# Screening crystals of three elements by volume per atom

Which crystal, of 9 crystals of three elements, reaches a volume per atom of 17.8 Å³, within 0.6 Å³? Candidates are calculated singly with AM05 in SIESTA. For every candidate the mean atomic mass is known in advance:

| candidate | mean atomic mass (u) |
|---|---|
| In5As4P (Cm) | 90 |
| Cd4Te3Se (Pm) | 114 |
| TiNiGe (half-Heusler) | 60 |
| GeSnO3 (Amm2) | 48 |
| YGaN2 (P-4m2) | 47 |
| Hg3PbS4 (P-43m) | 117 |
| Zn3SnO4 (P3m1) | 47 |
| MgCuO2 (P-6m2) | 30 |
| CaSnO3 (R-3) | 41 |

Among crystals of three elements, a higher mean atomic mass has mostly gone with a larger volume per atom in earlier results. The choice follows this trend. The search starts with CaSnO3, which gives 13.7 Å³. The last result is too low. A higher mean atomic mass points to TiNiGe (60 u), which gives 14.5 Å³. Too low. Next comes In5As4P, with a higher mean atomic mass of 90 u. Result: 28.3 Å³. After three runs, no match has been found. The results and the guiding rule place the mean atomic mass of the wanted crystal between 60 u and 90 u, but no untried candidate lies in that interval. The nearest value came from TiNiGe: 14.5 Å³.